Which of 11 crystals of three elements has a band gap of 3.723 eV, within 0.200 eV? Candidates were calculated one at a time with G0W0@PBEsol in VASP. Before these calculations, the structures had been relaxed with PBEsol. The mean atomic mass of each candidate was already known and is listed below.

```
candidate  structure  mean atomic mass (u)
Li2ZrF6        P-31m                  24.3
Li2AlPd        F-43m                  36.8
HfSiO4          Cmmm                  45.1
RbLaS2          R-3m                  72.1
Ga2InN3        P-3m1                  49.4
NaPN2          I-42d                  20.5
B3BiO6            C2                  33.7
CaTiO3          P4mm                  27.2
AlInP2          P3m1                  50.9
AlInO3           R32                  38.0
Ca2ZnAs2      I4/mmm                  59.1
```

Earlier results for crystals of three elements showed that those with a higher mean atomic mass mostly had a smaller band gap. This guided the choice of candidates. First, CaTiO3 was calculated: 4.120 eV. Since the value exceeded the target, B3BiO6, with its higher mean atomic mass of 33.7 u, was taken next, giving 5.819 eV. Against the rule of thumb, B3BiO6 took the result further from the target. The mean atomic mass was clearly not the only factor, and the search continued. Being too high, the result pointed to a higher mean atomic mass. Ga2InN3 (49.4 u) was calculated next and gave 1.227 eV. From the last two results, a linear estimate placed the target near a mean atomic mass of 40.9 u. The candidate closest to this, AlInO3 with 38.0 u, gave 4.283 eV. The value was above the target. A higher mean atomic mass was needed, and HfSiO4, at 45.1 u, gave 3.854 eV. This crystal met the target within the tolerance, so the search ended here.